We search 9 crystals of space group R3m for an elastic constant C13 of 15.96 GPa. The tolerance is 2.00 GPa. Candidates are calculated one after the other with PET-MAD-S 1.6 in UPET. Earlier calculations give the mean nearest-neighbour distance of each candidate:

| candidate | mean nearest-neighbour distance (Å) |
|---|---|
| Al2AsP | 2.3962 |
| GaBAsN | 1.7944 |
| Zn7Se3S4 | 2.3634 |
| Li2AlCuAs2 | 2.4637 |
| MgGeSeS | 2.6597 |
| CsRbSI3Br3 | 2.8984 |
| AlBSbN | 1.9943 |
| YSc3AlN5 | 2.2236 |
| Pb4TeSe3 | 3.0049 |

Among crystals of space group R3m, those with a larger mean nearest-neighbour distance mostly have a lower elastic constant C13, according to earlier results. The search uses this trend. The search begins with Al2AsP, which gives 35.13 GPa. Too high, so a crystal with a larger mean nearest-neighbour distance is tried: MgGeSeS, at 2.6597 Å, which gives 35.63 GPa. Against expectation, MgGeSeS moved the result away from the target. Mean nearest-neighbour distance is only part of the picture. The search continues. Since the value is too high, we try Pb4TeSe3. Its mean nearest-neighbour distance of 3.0049 Å is larger. The result is 15.52 GPa. This crystal is the one sought, and the search stops.